One by one, 14 crystals that contain calcium can be calculated with PBEsol in Quantum ESPRESSO 7.5. The question is which of them has a band gap of 4.6 eV, within 0.1 eV. Earlier calculations give the formation energy of each candidate, as listed below.

<table>
<tr><th>candidate</th><th>structure</th><th>formation energy (eV/atom)</th></tr>
<tr><td>CaHgP</td><td>P-62m</td><td>-0.6187</td></tr>
<tr><td>CaPb3Se2S2</td><td>R-3m</td><td>-0.9157</td></tr>
<tr><td>SrCa2Sb2</td><td>P-3m1</td><td>-1.0436</td></tr>
<tr><td>Ca2Mg2As2IBr</td><td>Pmm2</td><td>-0.9786</td></tr>
<tr><td>CaMg9Co2</td><td>P6/mmm</td><td>0.1119</td></tr>
<tr><td>Cs4Ca4SbAs2P</td><td>I4mm</td><td>-0.8563</td></tr>
<tr><td>Ca2ZrRuO6</td><td>Fm-3m</td><td>-2.5188</td></tr>
<tr><td>Ca2Mg2OF6</td><td>Pmmn</td><td>-3.5203</td></tr>
<tr><td>BaCaTi2O6</td><td>P4/mmm</td><td>-3.2109</td></tr>
<tr><td>CaCu2SiTe4</td><td>I-42m</td><td>-0.3319</td></tr>
<tr><td>SrCaFe4As4</td><td>Cmmm</td><td>-0.5566</td></tr>
<tr><td>Ca4BiSbO</td><td>I4mm</td><td>-1.6309</td></tr>
<tr><td>KCaNbPbO6</td><td>F-43m</td><td>-2.0747</td></tr>
<tr><td>Ca2Zn3O5</td><td>R3m</td><td>-1.9431</td></tr>
</table>

A pattern from earlier results for crystals that contain calcium helps here: those whose formation energy is higher mostly have a band gap that is smaller.

The search starts with Ca2Mg2As2IBr, whose band gap turns out to be 1.0 eV. The result is too low. Aiming higher, we pick a candidate with a lower formation energy, namely Ca2Mg2OF6 with -3.5203 eV/atom, and obtain 4.6 eV. That matches the target of 4.6 eV within the tolerance, so the search ends with this crystal.